The task is to find, among 12 crystals of space group P3m1 that contain phosphorus, a crystal with a minimum direct gap of 0.92 eV, give or take 0.07 eV. We compute the candidates one by one with SCAN in VASP 6.6.1.

Earlier calculations give the formation energy of each candidate. They are listed below.

```json
[
  {"candidate": "InB2PN2", "formation energy (eV/atom)": -0.18},
  {"candidate": "Mg2PCl", "formation energy (eV/atom)": -1.26},
  {"candidate": "Mg2PBr", "formation energy (eV/atom)": -1.15},
  {"candidate": "GaAlP2", "formation energy (eV/atom)": -0.60},
  {"candidate": "GaB2PN2", "formation energy (eV/atom)": -0.47},
  {"candidate": "GaInP2", "formation energy (eV/atom)": -0.35},
  {"candidate": "AlB2PN2", "formation energy (eV/atom)": -0.75},
  {"candidate": "Al3SbAsP", "formation energy (eV/atom)": -0.45},
  {"candidate": "AlBPN", "formation energy (eV/atom)": -0.92},
  {"candidate": "GaBPN", "formation energy (eV/atom)": -0.51},
  {"candidate": "Mg2PI", "formation energy (eV/atom)": -0.97},
  {"candidate": "AlGa2As2P", "formation energy (eV/atom)": -0.49}
]
```

For crystals of space group P3m1 that contain phosphorus, those with a higher formation energy mostly have a smaller minimum direct gap. We use this to choose the next candidate. For Mg2PCl, the first candidate, the minimum direct gap is 2.35 eV. Since the result is too high, the next candidate has a higher formation energy: GaAlP2, at −0.60 eV/atom, giving 1.99 eV. The value is above the target. We move to a higher formation energy and try InB2PN2 (−0.18 eV/atom), which gives 0.63 eV. Fitting a straight line to the last two results points to about −0.27 eV/atom in formation energy. Among those left, GaInP2 is nearest with −0.35 eV/atom. Its result is 0.93 eV. That matches 0.92 eV. The search ends after four runs.